For Ga2In6Te3Se5 (Pm), the biaxial strain in the (001) plane is sought at which the strain normal to the plane comes to -1.50 %, with a tolerance of 0.10 %. The runs are r2SCAN+D3(BJ) calculations performed in GPAW 26.7.0. Calculations can be carried out only at -2, -1, +1 and +2 %.

Starting at -2 %, the calculation returns 1.42 %.

The current value is too high. It is known that a crystal that is stretched in a plane usually gets thinner across it. The search therefore moves to -1 %, which yields 0.72 %.

Linear estimation from the last two results places the target near +2.2 %. The closest setting available is +2 %, where the value is -1.52 %.

The result is within the tolerance, so the search is complete after three runs.